Using Quantum ESPRESSO and PBEsol, the bulk modulus of 15 crystals of space group Pm-3n is calculated candidate by candidate until one reaches 175.34 GPa within 6.00 GPa.

Before starting, we collect the volume per atom of each candidate from earlier calculations in a table.

```
candidate  volume per atom (Å³)
V3Sn                      14.69
Nb3Sb                     17.95
AgMo3                     15.46
Zr3Sn                     21.53
Nb3Ga                     16.77
Al3Pt                     15.04
GaMo3                     14.78
V3Si                      12.56
Zr3Au                     20.21
V3Pt                      13.40
Cr3Si                     11.12
W3Si                      14.70
V3Co                      12.06
Nb3Ir                     16.66
PtMo3                     15.18
```

To guide the choice, we use a trend from earlier results for crystals of space group Pm-3n: those with a larger volume per atom mostly have a lower bulk modulus. We begin with PtMo3 and obtain 291.99 GPa. To bring the result down, the search picks a crystal with a larger volume per atom: Zr3Sn (21.53 Å³). It gives 111.55 GPa. From a linear estimate, the target corresponds to a volume per atom near 19.29 Å³. The closest remaining crystal is Zr3Au, at 20.21 Å³, and its result is 129.61 GPa. Drawing a straight line through the last two points suggests a volume per atom of roughly 16.87 Å³. We take Nb3Ga, with 16.77 Å³, and obtain 178.13 GPa. With this crystal the search ends after four runs.